For HfSe2 (CdI2 type), the strain along [1-100] under uniaxial stress is varied until the volume per atom reaches 25.69 Å³, within 0.02 Å³. Each value comes from rVV10 in VASP. The calculations can be run at -1.6, -0.8, 0, +0.8 and +1.6 % and at no other settings.

We start at 0 % and obtain 25.86 Å³.

Stretching a crystal usually gives it more volume. With the value so far too high, the search continues at -0.8 %, which yields 25.74 Å³.

Not far enough yet. Going further, to -1.6 %, gives 25.62 Å³.

Between -1.6 % and -0.8 % there is no further setting, and the target 25.69 Å³ lies between their results. Neither is within the tolerance. The closest result is 25.74 Å³, from -0.8 %. Interpolating linearly, the target would be met at about -1.13 %.